We calculate the Young's modulus of 9 crystals that contain tungsten with SevenNet-0 in SevenNet 0.13.0, one candidate at a time, until one comes within 7 GPa of 292 GPa. Here is the formation energy for each candidate, as found in earlier calculations.

| candidate | structure | formation energy (eV/atom) |
|---|---|---|
| ReW7 | C2/m | -0.032 |
| TaWCN | P-6m2 | -0.340 |
| Hf2TaWC4 | C2/m | -0.666 |
| TiTaW2 | P2/m | -0.178 |
| Hf2NbWC4 | C2/m | -0.640 |
| TaWMoSi6 | Cm | -0.460 |
| Hf2VWC4 | C2/m | -0.628 |
| TaW3Si7Ge | Imm2 | -0.363 |
| Co3Ru3WMo | P3m1 | -0.045 |

For crystals that contain tungsten, earlier calculations suggest that as formation energy rises, Young's modulus tends to fall. The choice of the next candidate follows this trend. Our first calculation is for TaWMoSi6, with a result of 173 GPa. The result is below the target. Next is Hf2NbWC4, whose formation energy is lower at -0.640 eV/atom, and it comes out at 296 GPa. That matches 292 GPa within the tolerance, so this crystal is the one, found after two runs.